Biaxial strain in the (001) plane required for a target mean nearest-neighbour distance in Al5B2P7 (Imm2)

A target mean nearest-neighbour distance of 2.1699 Å, with a tolerance of 0.0020 Å, is set for Al5B2P7 (Imm2). The required biaxial strain in the (001) plane is located by calculations with PET-OMat-S+D3(BJ) in UPET 0.3.1. Runs are possible only at the following settings: -1.5, 0, +1.5 and +3 %.

A first run is made at +1.5 % and gives 2.1818 Å. Because stretching a crystal usually moves its atoms apart, and the value so far is too high, the search was moved to −1.5 %. A value of 2.1588 Å was found.

The last two runs, joined by a straight line, point to about −0.1 %. The nearest setting that can be used is 0 %, where 2.1705 Å is found. This lies within the tolerance of the target, and the search is stopped here.